### Picking one of the films with (10-10) faces by its ionisation energy

Among 8 films with (10-10) faces, we are looking for one whose ionisation energy is 5.132 eV, to within 0.060 eV. Each candidate is calculated in turn with PBE+D3(BJ) in GPAW. For the geometry, we relied on structures that had already been relaxed with PBE.

The table below gives the band gap for each candidate, taken from earlier calculations.

| candidate | crystal structure | film | band gap (eV) |
|---|---|---|---|
| Mg2TeS(10-10) | – | 7 Å, S at the surface | 1.487 |
| ZnS(10-10) | – | 13 Å, S at the surface | 2.172 |
| LiZnSb(10-10) | P6_3mc | 15.5 Å | 0.339 |
| Zn4TeS3(10-10) | – | 13 Å, Te at the surface | 0.758 |
| GeC(10-10) | wurtzite | 14.1 Å, H-capped | 2.519 |
| GaP(10-10) | wurtzite | 13.5 Å | 1.399 |
| Mg2TeSe(10-10) | – | 7 Å, Se at the surface | 1.619 |
| MgTe(10-10) | wurtzite | 4.0 Å | 2.857 |

We can use what earlier results tell us about films with (10-10) faces. In these, the ones with a larger band gap mostly also have a higher ionisation energy, and this steers the search.

1. Starting with ZnS(10-10), we find an ionisation energy of 6.019 eV.
2. That is too high, so next we take a crystal with a smaller band gap: GaP(10-10), whose band gap is 1.399 eV. It gives 5.256 eV.
3. The result is above the target. We therefore move to a smaller band gap and try Zn4TeS3(10-10) (0.758 eV), which gives 4.453 eV.

After three runs, we have to stop here. The results and the search rule point to a band gap somewhere from 0.758 eV to 1.399 eV, and no candidate we have not yet tried lies in that window. The nearest we came was GaP(10-10)'s value of 5.256 eV.